Which of 14 crystals that contain tungsten has a formation energy of -0.555 eV/atom, within 0.020 eV/atom? The formation energy is calculated with r2SCAN+D3(BJ) in VASP, one candidate at a time. The candidates and their mean nearest-neighbour distances, as obtained in earlier calculations:

```
candidate	mean nearest-neighbour distance (Å)
W3SeS5 (Cm)	2.4166
W4Te3Se5 (Cm)	2.5766
W3Se2S4 (Cm)	2.4314
NbWTe2S2 (Cm)	2.5250
W2MoS6 (Cm)	2.4024
WMoTeSe3 (C2/m)	2.5589
W2Se3S (P-6m2)	2.4996
WMoS4 (P-3m1)	2.4027
W3Se5S (Cm)	2.4739
W3TeSe2S3 (Cm)	2.4724
WMoSe2S2 (P3m1)	2.4472
NbW3S8 (Imm2)	2.4111
WSeS (P3m1)	2.4494
NbW3Se8 (Imm2)	2.5370
```

In earlier results for crystals that contain tungsten, mean nearest-neighbour distances and formation energies mostly rise together: a larger mean nearest-neighbour distance, a higher formation energy. The selection follows this trend.

NbW3S8 comes first and gives -1.047 eV/atom. Too low, so next comes a crystal with a larger mean nearest-neighbour distance: W4Te3Se5, at 2.5766 Å. It gives -0.399 eV/atom. A straight line through the last two results gives a target mean nearest-neighbour distance of about 2.5368 Å. NbW3Se8, at 2.5370 Å, is the closest one left and yields -0.699 eV/atom. The linear estimate is a mean nearest-neighbour distance of about 2.5560 Å. Of the remaining candidates, WMoTeSe3 comes closest with 2.5589 Å, and it gives -0.552 eV/atom. This crystal is the one sought, and the search ends here.